Finding the pressure at which Ba2FeMoSe6 (I4/m) reaches a given lattice parameter c

In this exercise we look for the pressure at which Ba2FeMoSe6 (I4/m) has a lattice parameter c of 11.34 Å, within 0.04 Å. The calculations are done with MACE-MPA-0 in MACE. The setting cannot be varied freely here, because results can be obtained at 0, 1.5, 3, 4.5 and 6 GPa and at no other values.

A first calculation at 0 GPa yields 11.99 Å.

At this stage the value is too high. It is known that pressure usually shortens the lattice parameters, and so the setting 1.5 GPa should bring the value closer to the target. The run gives 11.73 Å.

Since the last step helped but fell short, we go on to 4.5 GPa, which gives 11.37 Å.

That is close enough to 11.34 Å to meet the tolerance, and the search is therefore finished.

The runs discussed so far are gathered here, listed in the order in which they were performed.

```
pressure (GPa)  c (Å)
0               11.99
1.5             11.73
4.5             11.37
```